At which strain along [1-100] under uniaxial stress does Zn8Se3S5 (P3m1) attain a volume per atom of 20.622 Å³ (tolerance 0.020 Å³)? This is addressed with r2SCAN calculations performed in VASP. Calculations are available only at the following settings: -2, -1, 0, +1 and +2 %.

The first setting, 0 %, yields 20.708 Å³.
The result so far is too high. Given that stretching a crystal usually gives it more volume, -2 % is chosen next and yields 20.537 Å³.
From a straight line through the last two runs, the target lies at about -1.0 %. The run at -1 %, the closest available setting, gives 20.623 Å³.
This agrees with the target within the tolerance. The search ends after three runs.

For reference, the full set of runs is tabulated below in order of execution.

| strain (%) | volume per atom (Å³) |
|---|---|
| 0 | 20.708 |
| -2 | 20.537 |
| -1 | 20.623 |